At which pressure does the density of HfWO5 (Pmn2_1) reach 7.321 g/cm³, within 0.020 g/cm³? Calculations with PBE in VASP 6.6.1 answer this. The choice is limited to 0, 2.5, 5 and 10 GPa, since runs are possible only there.

The search starts at 5 GPa, which gives 7.442 g/cm³.

So far the result is too high, and pressure raises the density. The search therefore continues with 2.5 GPa, giving 7.334 g/cm³.

The result is within the tolerance, and no further run is needed.